The target is a density of 4.98 g/cm³ ± 0.01 g/cm³ for GaAs (wurtzite). The biaxial strain in the (0001) plane is varied, and each setting is evaluated with RPBE in VASP 6.6.1. Of all conceivable settings, runs are possible only at -1.5, -0.75, 0 and +0.75 %.

The first run, at −1.5 %, gave 5.04 g/cm³. It is known that stretching a crystal usually lowers its density. Because the current value is too high, 0 % was chosen next, and it yielded 4.91 g/cm³. A straight line through the last two runs reaches the target at about −0.81 %. The nearest available setting, −0.75 %, gave 4.98 g/cm³. This is within the tolerance of the target, and the search was ended after three runs.